## Selection of a candidate from crystals of space group P3m1 that contain sulfur on the basis of Grüneisen parameter

We sought, among 12 crystals of space group P3m1 that contain sulfur, a crystal with a Grüneisen parameter of 0.562, within 0.020. The Grüneisen parameter was calculated for one candidate at a time with PET-OMAD-S in UPET. For reference, the values of shear modulus obtained in earlier calculations are summarised below for all candidates.

```
candidate  shear modulus (GPa)
MgHgS2                   14.79
Zn2SeS                   31.36
LuCuS2                   19.70
Zn2BeS3                  39.17
Mg2TeS                   11.15
ZnHgS2                   22.08
MgZnSeS                  21.27
ZnBeS2                   45.72
Mg2HgS3                  16.03
Zn2CdTeS2                22.47
MgCd2TeS2                14.81
ZnCd2S3                  20.87
```

Previous results for crystals of space group P3m1 that contain sulfur show a general tendency for the Grüneisen parameter to be larger when the shear modulus is higher, and candidates were chosen with this in mind.

The first candidate is ZnBeS2, for which the Grüneisen parameter comes out at 0.729.

Since the result is too high, a candidate with a lower shear modulus was selected, namely Zn2BeS3 (39.17 GPa), which gives 0.823.

For Zn2BeS3, the value departs from the target instead of approaching it. The shear modulus alone therefore does not account for the trend. Being above the target, this result points to a lower shear modulus. Zn2CdTeS2, with 22.47 GPa, was therefore calculated next and gives 0.580.

The search thus ends with this crystal, whose value agrees with the target of 0.562 within the tolerance.